The question addressed here is what thickness of a film with (11-20) faces gives AlInSbP (R3m) an ionisation energy of 5.003 eV, within 0.010 eV. It is answered by a sequence of PBEsol calculations in the unnamed plane-wave code. Calculations are available only at the following settings: 4.2, 6.3, 8.4 and 10.5 Å.

A first calculation at 8.4 Å returns 4.969 eV. Being too low, this value calls for a second run, since the direction cannot be inferred from one point. At 10.5 Å the result is 4.740 eV. Since the value moved away from the target, the next setting, 6.3 Å, is chosen on the other side. The result is 5.004 eV. This is close enough to the target of 5.003 eV to satisfy the tolerance. The search therefore ends, having required three runs.